We have 12 crystals of space group I-42m and want the one whose effective electron mass is 0.55 mₑ, give or take 0.04 mₑ. Each candidate is calculated separately with PBE in CP2K 2026.2. The crystal structures were relaxed beforehand with PBEsol, not with the method used for these values.

Here are the minimum direct gaps of the candidates, taken from calculations done before:

| candidate | minimum direct gap (eV) |
|---|---|
| LuScAl2O6 | 3.05 |
| ZrHf3O8 | 4.57 |
| YScAl2O6 | 3.04 |
| LiHf2BiO6 | 2.31 |
| BaCaTi2O6 | 2.01 |
| ScAl2InO6 | 1.80 |
| KLaZr2O6 | 3.67 |
| SrCaSn2O6 | 1.97 |
| BaHfAl2O6 | 3.47 |
| ScAl2GaO6 | 2.30 |
| ZrAl2PbO6 | 2.88 |
| KScTi2O6 | 2.04 |

Among crystals of space group I-42m, a larger minimum direct gap has mostly gone together with a larger effective electron mass in earlier results, and we can use that to pick candidates.

First up is KLaZr2O6, with an effective electron mass of 2.03 mₑ.

Too high. A smaller minimum direct gap should help, so ScAl2InO6 is next, with a minimum direct gap of 1.80 eV, and it gives 0.54 mₑ.

So this crystal is the one, found after two runs.